The question addressed here is at which pressure the lattice parameter c of Sn3SeS5 (P3m1) reaches 16.5942 Å, within 0.0300 Å. It is answered by LDA calculations in CP2K. The available runs are restricted to 0, 0.5, 1 and 1.5 GPa, and no intermediate settings can be computed.

At 0.5 GPa, the first calculation yields 16.7738 Å. The current value is too high. It is known that pressure usually shortens the lattice parameters. The search therefore moves to 1.5 GPa, which yields 16.4637 Å.

A linear estimate from the last two runs gives about 1.08 GPa. Since 1 GPa is the nearest available setting, it is used next, yielding 16.6086 Å. The result is within the tolerance, so the search is complete after three runs.